Lattice parameter b of TiNbW2C4 (Pmm2) as a function of pressure

Task: find the pressure at which TiNbW2C4 (Pmm2) has a lattice parameter b of 5.6089 Å, give or take 0.0030 Å. Each run uses r2SCAN in VASP. Calculations can be run at 0, 5, 10 and 15 GPa, and at no other setting.

We start at 0 GPa. The result is 5.6320 Å. The current value is too high. It is known that pressure usually shortens the lattice parameters. This points towards 10 GPa, which gives 5.5894 Å. On a straight line through the last two results, the target lies at about 5.4 GPa. At 5 GPa, the nearest available setting, we get 5.6100 Å. Done. At 5 GPa we get 5.6100 Å, which meets the target of 5.6089 Å.